We search 14 crystals of three elements for an elastic constant C11 of 191.8 GPa, within 10.0 GPa. Each candidate is calculated in turn with PBE in the unnamed plane-wave code.

Earlier calculations give the volume per atom for each candidate. These values are listed below.

```
candidate	volume per atom (Å³)
Sc3InN4 (R-3m)	11.865
Hf3CN2 (I4/mmm)	12.045
Ga3InP4 (P3m1)	22.219
SnPb2Se3 (P-3m1)	29.325
TaAlRu2 (P4/mmm)	14.806
BaNb2O6 (P-31m)	15.915
Cs2RbBr3 (I4/mmm)	48.204
NbSiC2 (P6_3mc)	12.445
BaPbO3 (cubic perovskite)	16.467
Sc4InN5 (I4/mmm)	11.814
GaAlP2 (R3m)	20.885
Na3TlTe3 (Pm-3m)	35.920
Al3As2P (P3m1)	22.587
Ga2HgSe4 (I-4)	27.121
```

For crystals of three elements, a larger volume per atom mostly goes with a lower elastic constant C11. The choice of candidate follows this. NbSiC2 is calculated first. The elastic constant C11 is 359.0 GPa. The value is above the target, so we pick a larger volume per atom. Ga3InP4 has 22.219 Å³ and gives 131.6 GPa. A linear estimate from the last two results gives a volume per atom of about 19.632 Å³. The closest remaining candidate is GaAlP2 (20.885 Å³), which gives 153.8 GPa. To bring the value up, a crystal with a smaller volume per atom is chosen. This is BaPbO3 (16.467 Å³), which gives 198.5 GPa. This crystal is the one that was looked for.